Calculations with PET-OMat-S, run in UPET, can tell us at which share of Sn replaced by Pb the lattice parameter a of BaSnS2 (P2_1/c) comes to 6.305 Å, within a tolerance of 0.005 Å. It helps to keep in mind that the calculations cover just 0, 25, 50, 75 and 100 %, and nothing beyond these settings.

We begin at 50 %, which gives 6.266 Å. This falls short of the target. One result alone cannot tell us the direction to go, so we try 75 % next and get 6.291 Å. Drawing a straight line through the two most recent results points to about 89 %. We take the closest setting, 100 %, and get 6.307 Å. This is close enough to the target of 6.305 Å, so the search stops after three runs.